Screening crystals that contain lanthanum by effective hole mass

The aim is to find, among 11 crystals that contain lanthanum, a crystal whose effective hole mass is 0.326 mₑ within 0.050 mₑ. We calculate one candidate after another, using PBEsol in CP2K 2026.2. The crystal structures had been relaxed with r2SCAN before these calculations.

The following table summarises what earlier calculations tell us about the minimum direct gap of each candidate.

\begin{tabular}{lr}
\hline
candidate & minimum direct gap (eV) \\
\hline
LaYTaNbO8 (P2) & 3.69 \\
LaScSe3 (Pnma) & 1.30 \\
LaScGa2O6 (I-42m) & 3.11 \\
La3Y3Ta2O14 (C2) & 3.87 \\
KLaGeO4 (P4/nmm) & 1.88 \\
LaTiAlPbO6 (F-43m) & 2.75 \\
LaLuO3 (R-3c) & 3.67 \\
LaLuMgO4 (I4mm) & 2.87 \\
LaScAl2O6 (P-3m1) & 3.60 \\
LaYTa2O8 (C2) & 4.14 \\
LaZrNO2 (I2\_12\_12\_1) & 2.46 \\
\hline
\end{tabular}

Previous results for crystals that contain lanthanum point to a simple trend, in which those with a larger minimum direct gap mostly also have a larger effective hole mass. The choice of candidates follows this trend.

Starting with LaYTaNbO8, we get 2.090 mₑ.

The result is above the target, so we pick a crystal with a smaller minimum direct gap. LaScSe3, at 1.30 eV, gives 0.347 mₑ.

The value agrees with the target within the tolerance, and the search is complete after two runs.